# Search among crystals of space group R-3 for a given band gap

For 10 crystals of space group R-3, the aim is to find one with a band gap of 3.239 eV (tolerance 0.200 eV). The band gap was obtained one candidate at a time, using HSE06 in VASP 6.6.1. Prior to these calculations, the geometries were relaxed using another method, r2SCAN.

The mean atomic mass is already known for every candidate and is listed below.

| candidate | mean atomic mass (u) |
|---|---|
| TiZnBr6 | 74.08 |
| La2TiPbO6 | 62.89 |
| Y3ScO6 | 40.77 |
| TiZnCl6 | 40.74 |
| TiZnF6 | 28.40 |
| MgSnSe3 | 75.99 |
| CdSnO3 | 55.82 |
| NaBiO3 | 55.99 |
| La2O3 | 65.16 |
| CaLa2TiO6 | 46.18 |

Among crystals of space group R-3, band gap mostly falls as mean atomic mass rises according to earlier results. This trend was used to pick the next candidate.

Starting with CaLa2TiO6, a value of 4.898 eV is found. To bring the result down, La2TiPbO6 was tried, having a higher mean atomic mass of 62.89 u. It gives 3.122 eV. The search therefore stops here, since this is the crystal that was sought.